**Finding the biaxial strain in the plane normal to [001] that gives MnSi (P2_13) a chosen pressure**

Our question concerns MnSi (P2_13): which biaxial strain in the plane normal to [001] yields a pressure of -5 GPa within 2 GPa? We proceed by running PBE calculations in the unnamed code. Calculations are available only at -4.44, -0.88, -0.57 and +4.18 %, so the answer has to be one of these settings.

Starting at +4.18 %, we find -10 GPa.

-0.57 % is the next choice: the value is too low, and stretching a crystal lowers the pressure in it. It yields 2 GPa. The target of -5 GPa lies between the results for -0.57 % and +4.18 %, which are neighbouring settings, but neither result is within the tolerance. The closer of the two is +4.18 %, at -10 GPa. A straight line between them would reach the target at about +2.20 %.